### Search among crystals of space group Imma for a specified density

Using SIESTA 5.4.2 with PBE, the density is calculated for candidates from 11 crystals of space group Imma, one at a time, until one reaches 5.823 g/cm³ within 0.300 g/cm³. The search is guided by the mean atomic mass, which is already known for all candidates:

| candidate | mean atomic mass (u) |
|---|---|
| Hf4SiC | 126 |
| YFeCu | 69 |
| ZrVMn | 66 |
| YNiCu | 70 |
| Zr2HfTiN4 | 58 |
| SrSnO3 | 51 |
| HfTaRe | 182 |
| TiSnSe4 | 80 |
| MgH2 | 9 |
| SrHfO3 | 63 |
| MgZnSiO4 | 26 |

Earlier results for crystals of space group Imma show that those with a higher mean atomic mass mostly have a higher density, and this guides the choice of candidates.

The search starts with YNiCu, which gives 7.302 g/cm³.

Since the result is above the target, Zr2HfTiN4 is chosen next for its lower mean atomic mass of 58 u. Its result is 8.345 g/cm³.

With Zr2HfTiN4 the value drifted away from the target instead of approaching it. This indicates that the mean atomic mass is not the whole story, and the search continues. With the value above the target, a candidate with a lower mean atomic mass is needed, and MgZnSiO4 (26 u) gives 4.357 g/cm³.

Drawing a straight line through the two latest results gives a mean atomic mass of about 38 u. SrSnO3, with 51 u, is the nearest of those remaining and gives 6.019 g/cm³.

This is the crystal that was sought, and the search ends here.